To find the biaxial strain in the (001) plane at which the mean nearest-neighbour distance of Na3ClO (Pm-3m) is 2.4363 Å, within 0.0006 Å, I ran a series of calculations with r2SCAN in GPAW. The settings open to us are 0, +0.5, +1 and +1.5 %, and no other values can be run.

To begin with I tried 0 %, which gave 2.4243 Å.

The value so far was too low, and since stretching a crystal usually moves its atoms apart, the next setting had to lie on the side that corrects this. I chose +0.5 %, which gave 2.4283 Å.

Drawing a straight line through the last two results puts the target at roughly +1.50 %. The closest setting I could use was +1.5 %, and there the result was 2.4363 Å.

Since this lies within the tolerance, the search was complete after three runs.